Calculations with CHGNet 0.3.0 in the chgnet package are used to find the pressure at which NaLiICl (R3m) has a density of 3.24 g/cm³, within 0.01 g/cm³. The set of permitted settings is limited to 0, 0.5, 1 and 2 GPa.

The first run, at 0 GPa, gives 3.17 g/cm³.

1 GPa is chosen next because the value is too low and pressure raises the density. The calculation returns 3.31 g/cm³.

From the last two runs, a linear estimate places the target at about 0.50 GPa. At 0.5 GPa, the nearest setting available, the result is 3.24 g/cm³.

This is within the tolerance of the target, and the search ends after three runs.